At which share of Ta replaced by Nb does the lattice parameter c of TaNO (C2/m) come to 6.7250 Å, within 0.0010 Å? This is determined here by calculations with PBEsol, carried out in VASP 6.6.1. Runs can be performed at 0, 25, 75 and 100 %, and at no settings in between.

Starting from 0 %, the first result is 6.6983 Å. The opening run sat at one end of the available settings, and the value it produced was too low. The remaining candidates all lie on one side, so 25 % comes next. Its result is 6.7022 Å. Since the change was in the right direction but too small, the next calculation goes further, to 100 %, and gives 6.7251 Å. Since this falls within the tolerance, the search is finished. If one interpolates between the runs, 6.7250 Å is obtained exactly at approximately 99.7 %.